For SiGe (wurtzite), the biaxial strain in the (11-20) plane is sought that gives a mean nearest-neighbour distance of 2.3932 Å to within 0.0030 Å. Each setting is evaluated with PET-OMAD-S in UPET. Runs can be carried out at -2.4, -1.2, 0, +1.2 and +2.4 %, and at no other settings.

Starting at +1.2 %, the calculation returns 2.4015 Å. It is known that stretching a crystal usually moves its atoms apart. With the current value too high, the search therefore continues at 0 %, where the result is 2.3927 Å. With 2.3927 Å at 0 %, the target of 2.3932 Å is met, and two runs were needed. An interpolation between the calculated points places exactly 2.3932 Å at about +0.07 %.